It is to be found which of 12 crystals that contain oxygen reaches a degree of spin polarisation near the Fermi level of 27.6 % to within 3.0 %. For this, PBEsol calculations in GPAW are run on one candidate at a time.

The following table lists the mean nearest-neighbour distance of the candidates, taken from earlier calculations.

| candidate | structure | mean nearest-neighbour distance (Å) |
|---|---|---|
| Ba2SrIrO6 | Fm-3m | 2.1806 |
| Fe2O3 | R-3c | 1.8797 |
| Ce2TiAlO6 | P4/mmm | 2.0478 |
| Fe2BiSbO6 | R3 | 1.9826 |
| YTiAl2O6 | R32 | 1.9252 |
| Ba2WMoO6 | Fm-3m | 2.1624 |
| CaFeO2 | P4/mmm | 2.0443 |
| ScRuBi2O6 | R3 | 2.0987 |
| TiAl3O6 | R3 | 1.8864 |
| CoSnO3 | R-3 | 2.0341 |
| Mg2VFeO6 | P4/mmm | 1.9645 |
| SrCo2O3 | Cmmm | 1.9710 |

Earlier results for crystals that contain oxygen show that those with a larger mean nearest-neighbour distance mostly have a lower degree of spin polarisation near the Fermi level. This trend is used to guide the choice of candidates.

A first calculation was made for Fe2O3, giving 99.0 %. That is too high, so the next candidate should have a larger mean nearest-neighbour distance: ScRuBi2O6, with a mean nearest-neighbour distance of 2.0987 Å. It gives 90.8 %. The last result lies above the target, which points to a crystal with a larger mean nearest-neighbour distance. Ba2SrIrO6, at 2.1806 Å, produces 28.0 %. The target of 27.6 % is met by this crystal, so the search is ended here.